Dependence of the electron affinity of Zr3Se2S4 (single layer) on share of Zr replaced by Pt

The aim was to find the share of Zr replaced by Pt for which the electron affinity of Zr3Se2S4 (single layer) equals 4.770 eV within 0.040 eV. All runs used PBE in VASP 6.6.1. Calculations are available only at the following settings: 0, 33.3, 66.7 and 100 %.

The search started at 33.3 % with a result of 4.942 eV. This is too high, and since the direction of change is not yet known, a second run was made at 100 %. It gives 4.460 eV. A linear estimate from the last two results places the target near 57 %. At the closest available setting, 66.7 %, we obtain 4.748 eV. This agrees with the target of 4.770 eV within the tolerance, and the search ends after three runs.